## Finding the biaxial strain in the (001) plane that gives Al4Ga2AsP5 (Cm) a target band gap

At which biaxial strain in the (001) plane does the band gap of Al4Ga2AsP5 (Cm) come to 1.30 eV, within 0.01 eV? Calculations with PBEsol in VASP 6.6.1 answer this. No values are stored for settings other than 0, +1, +2 and +3 %.

A first calculation at 0 % yields 1.34 eV. A first run at the edge of the range gave a value that was too high. Because settings remain on one side only, +2 % is tried next. It gives 1.20 eV. Following a straight line through the last two points, the target should be reached near +0.6 %. At +1 %, the closest available setting, the result is 1.30 eV. Since this lies within the tolerance of the target, no further runs are needed.